For TiSi3O8 (C2/m), we vary the biaxial strain in the (010) plane until the volume per atom matches 9.104 Å³ to within 0.010 Å³, calculated with rigid-ion Morse in LAMMPS. Runs can be carried out only at 0, +0.75, +1.5 and +2.25 %, with no intermediate settings.

A first calculation at 0 % returns 8.850 Å³. +0.75 % is chosen next because the value is too low and stretching a crystal usually gives it more volume. This run gives 8.929 Å³. Drawing a straight line through the last two results points to about +2.41 %. The run at +2.25 %, closest to this, gives 9.100 Å³. The result is close enough to the target of 9.104 Å³, so no further runs are needed.